To find the biaxial strain in the (001) plane at which ZnO2 (Pa-3) has a mean nearest-neighbour distance of 1.678 Å (within 0.001 Å), I ran PBEsol calculations in the unnamed plane-wave code. Only 0, +1, +2 and +3 % are available as settings for the runs.

A first calculation at 0 % returns 1.683 Å. The first result, taken at the outermost setting, exceeded the target. The search can only move one way from there, so +2 % followed, giving 1.674 Å.

A linear estimate from the last two points puts the target near +1.1 %. The closest setting that can be run is +1 %, and it gives 1.679 Å. The value is acceptably close to 1.678 Å, so no further runs are needed.

Here are all the runs described above, in the order they were made:

| strain (%) | mean nearest-neighbour distance (Å) |
|---|---|
| 0 | 1.683 |
| 2 | 1.674 |
| 1 | 1.679 |